Which of 11 crystals that contain antimony has a mean nearest-neighbour distance of 2.48 Å, within 0.04 Å? The mean nearest-neighbour distance is calculated with PBEsol in VASP, one candidate at a time.

The table below gives the known mean atomic mass of each candidate.

\begin{tabular}{lr}
\hline
candidate & mean atomic mass (u) \\
\hline
Al6Sb3As2P (P3m1) & 59.00 \\
LiLaSb2 (P4/nmm) & 97.34 \\
AlIn3Sb4 (Pm-3m) & 107.31 \\
InBiSbAs (R3m) & 130.12 \\
Al2GaSb3 (Cm) & 81.49 \\
BiSbTe2Se (Cm) & 132.98 \\
NbSb3O10 (Cm) & 44.16 \\
FeSbO3 (P4mm) & 45.12 \\
Ga2SbF (R-3m) & 70.05 \\
Al3Ga2SbAs4 (I-4m2) & 64.18 \\
BaAg4SbP (R3m) & 103.08 \\
\hline
\end{tabular}

Among crystals that contain antimony, a higher mean atomic mass has mostly gone with a larger mean nearest-neighbour distance in earlier results. The search uses this to pick candidates. We start with Al2GaSb3. Its mean nearest-neighbour distance comes out as 2.66 Å. The result is too high. We move to a crystal with a lower mean atomic mass, Al3Ga2SbAs4 (64.18 u), which gives 2.49 Å. After two runs, Al3Ga2SbAs4 meets the target of 2.48 Å with 2.49 Å.